The aim of this numerical experiment is to find the share of P replaced by As at which the volume per atom of MgGeP2 (I-42d) reaches 23.28 Å³, within 0.10 Å³, using PBE calculations in GPAW 26.7.0. Only the settings 0, 25, 50, 75 and 100 % are admissible in the runs, which means that the search proceeds over these values alone.

We begin at 75 %, where the calculation yields 24.77 Å³.

Since the value is too high and a single point cannot indicate which way to proceed, a second run at 25 % follows. It gives 23.30 Å³.

The target of 23.28 Å³ is thus met within the tolerance, which concludes the search.